### Crystals that contain palladium: a search on maximum zone-centre phonon frequency without LO shift

This page tracks a search among 9 crystals that contain palladium. The goal is a maximum zone-centre phonon frequency without LO shift of 270.00 cm⁻¹, give or take 6.00 cm⁻¹. Candidates are calculated one by one with MACE-MPA-0 in MACE.

The mean nearest-neighbour distance of every candidate is already known from earlier calculations. Here they are.

```
candidate          mean nearest-neighbour distance (Å)
MnCo5Pd2 (I4/mmm)                                 2.60
PrPd2Sb2 (I4/mmm)                                 2.82
Fe7CoNi5Pd (P4mm)                                 2.53
MnCoPd2 (Cm)                                      2.64
Pd6SiGe2 (P-62m)                                  2.52
FeCoPd2 (I-4m2)                                   2.68
PdPt5Si5Ge (Pmm2)                                 2.44
CoNi6Pd (P4/mmm)                                  2.49
Ni3Pd (Cmmm)                                      2.58
```

For crystals that contain palladium, earlier results link mean nearest-neighbour distance and maximum zone-centre phonon frequency without LO shift. As the mean nearest-neighbour distance rises, the maximum zone-centre phonon frequency without LO shift usually falls. The choice follows that link.

We start with Pd6SiGe2. The result is 336.84 cm⁻¹. Since the value is too high, we look for a larger mean nearest-neighbour distance. MnCoPd2 has 2.64 Å. It gives 197.07 cm⁻¹. Drawing a straight line through the last two results gives a mean nearest-neighbour distance of about 2.58 Å. We pick Ni3Pd, whose mean nearest-neighbour distance of 2.58 Å is closest. It gives 271.24 cm⁻¹. This crystal meets the target of 270.00 cm⁻¹ within the tolerance. We stop here, after three runs.